Protocol: the strain along [001] under uniaxial stress needed for a target band gap of Mg3ZnO4 (P4/mmm)

The question is at which strain along [001] under uniaxial stress the band gap of Mg3ZnO4 (P4/mmm) reaches 4.697 eV, within 0.020 eV. I answer it with G0W0@PBE calculations in VASP. I took the crystal structures from a previous relaxation with PBE. The set of settings I can compute is fixed to -3.6, -2.4, -1.2 and 0 %, and no other setting can be checked.

The first run, at −2.4 %, gives 4.584 eV. Too low so far. Since a single point does not tell me the direction, I run at 0 % as well and obtain 4.354 eV. Drawing a straight line through the last two runs puts the target at roughly −3.6 %. I take −3.6 %, the nearest available, and get 4.686 eV. The result lies within the tolerance. I end the search after three runs.